Which of 8 crystals with the rock-salt structure has a degree of spin polarisation near the Fermi level of 90.60 %, within 3.00 %? The degree of spin polarisation near the Fermi level is calculated for one candidate at a time with LDA in FLEUR. The calculations use structures relaxed earlier with PBEsol.

The mean atomic mass of each candidate is already known:

| candidate | mean atomic mass (u) |
|---|---|
| PrN | 77.46 |
| PrAs | 107.92 |
| SmS | 91.21 |
| MnS | 43.50 |
| CoO | 37.47 |
| SmO | 83.18 |
| HoSb | 143.34 |
| CrN | 33.00 |

For crystals with the rock-salt structure, earlier results indicate that the degree of spin polarisation near the Fermi level mostly rises with the mean atomic mass: a higher mean atomic mass usually means a higher degree of spin polarisation near the Fermi level. This informs the selection.

1. Calculation begins with SmO, whose degree of spin polarisation near the Fermi level is 95.39 %.
2. The value is too high. PrN is calculated next, because its mean atomic mass of 77.46 u is lower. The result is 91.98 %.

It is thus the crystal sought, found after two runs.